The volume per atom of 16 crystals of three elements is computed candidate by candidate at the CHGNet 0.3.0 level in the chgnet package until a value of 25.90 Å³ within 0.70 Å³ is obtained. Known values of the mean atomic mass are given for all candidates in the following table.

| candidate | structure | mean atomic mass (u) |
|---|---|---|
| Gd2SeO2 | P-3m1 | 85 |
| Pb2SeS | R-3m | 131 |
| Y3FeB7 | Cmcm | 36 |
| TiVSi4 | P2/c | 35 |
| SiSn3O8 | Cmmm | 43 |
| WSiC2 | P6_3mc | 59 |
| Si4GeC3 | P-43m | 28 |
| NbFeO4 | Cmmm | 35 |
| AlIn2P3 | P-3m1 | 58 |
| SrCuO2 | Cmcm | 46 |
| Ga3AlAs4 | Pmm2 | 67 |
| Sn3PbS4 | R-3m | 86 |
| CsCaBr3 | cubic perovskite | 83 |
| TaVN2 | P3m1 | 65 |
| ZrTiO4 | P4/nbm | 34 |
| SrCO3 | Pnma | 30 |

For crystals of three elements, it is known from earlier results that the volume per atom is mostly larger where the mean atomic mass is higher. This relation is applied when candidates are chosen.

1. A value of 18.48 Å³ is obtained for Gd2SeO2, the first candidate.
2. As the result is too low, Pb2SeS is calculated next, its mean atomic mass of 131 u being higher. It yields 28.63 Å³.
3. Since this result is too high, a crystal with a lower mean atomic mass is selected next: Sn3PbS4, with 86 u, which gives 25.53 Å³.

This crystal is therefore the one sought, and the search was ended after three runs.